Let's find, for Mg6ZnCdO8 (P2/m), the biaxial strain in the (010) plane at which the density is 4.67 g/cm³, allowing 0.01 g/cm³ either way. The calculations are done with vdW-DF-C09 in SIESTA. The runs available to us cover 0, +0.5, +1 and +1.5 %, and nothing in between.

At +1.5 %, the first calculation comes out at 4.57 g/cm³. We are too low at this point. The physics helps here: stretching a crystal usually lowers its density. So we move to +1 %, and that gives 4.60 g/cm³. Drawing a straight line through these two points, the target falls at roughly -0.17 %. We go to 0 %, the closest setting we can use, and get 4.67 g/cm³. Close enough to 4.67 g/cm³, and the search ends after three runs.